At what pressure does the volume per atom of ZrTeH2O6 (R-3) reach 8.803 Å³, within 0.030 Å³? Calculations with PBE in VASP answer this question. Calculations can be run only at the settings 0, 4, 8 and 16 GPa.

The first run, at 0 GPa, gives 9.437 Å³. At this stage the value is too high. Because pressure lowers the volume per atom, the search moves to 4 GPa. The result is 9.256 Å³.

A linear estimate from the last two runs puts the target near 14.0 GPa. We run at 16 GPa, the closest available setting, and obtain 8.801 Å³. With this result the target is met within the tolerance. In total the search took three runs.

The table below lists all runs described above in the order in which they were made.

| pressure (GPa) | volume per atom (Å³) |
|---|---|
| 0 | 9.437 |
| 4 | 9.256 |
| 16 | 8.801 |